### Determination of the biaxial strain in the (0001) plane that sets the volume per atom of WSe2 (P6_3/mmc)

The task is to find the biaxial strain in the (0001) plane at which the volume per atom of WSe2 (P6_3/mmc) reaches 20.7 Å³, within 0.1 Å³. This is determined by calculations with r2SCAN+rVV10 in VASP 6.6.1. Calculations are available only at the following settings: -4.5, -3, -1.5 and 0 %.

Run 1 at -3 % gives 19.7 Å³.

The current result is too low. Since stretching a crystal usually gives it more volume, the next run uses 0 %, on the side this indicates. It gives 20.7 Å³. This is within the tolerance, and the search ends.